We have 16 crystals of space group P-3m1 that contain oxygen and want one with a density of 7.2 g/cm³, give or take 0.2 g/cm³. The density is calculated with PBEsol, using Quantum ESPRESSO, for one crystal at a time.

The mean atomic mass of all candidates is known beforehand and is given in the table.

| candidate | mean atomic mass (u) |
|---|---|
| ScAl2InO6 | 31.0 |
| Ba3SrTa2O9 | 67.0 |
| ReW2O9 | 58.2 |
| Ba3ZrTi2O9 | 49.5 |
| K3NaCr2O8 | 26.6 |
| Mg2SiO4 | 20.1 |
| GaIn3Cu4O8 | 49.8 |
| Nb2SnO6 | 44.5 |
| AlGa2InO6 | 37.7 |
| LaYO3 | 55.2 |
| Ba3ZrSn2O9 | 59.0 |
| HfTa2O6 | 70.7 |
| BaLi2MgP2O8 | 26.1 |
| Ba3HfSn2O9 | 64.8 |
| Hf2TiO6 | 55.6 |
| Ba3TiSn2O9 | 56.1 |

Earlier results for crystals of space group P-3m1 that contain oxygen suggest a trend: a higher mean atomic mass usually comes with a higher density. The choice of candidates follows this trend.

1. We begin with Ba3TiSn2O9, which gives 6.9 g/cm³.
2. To bring the result up, we pick a crystal with a higher mean atomic mass, namely ReW2O9 at 58.2 u. The calculation gives 7.2 g/cm³.

So this crystal fits the target within the tolerance, and we stop here.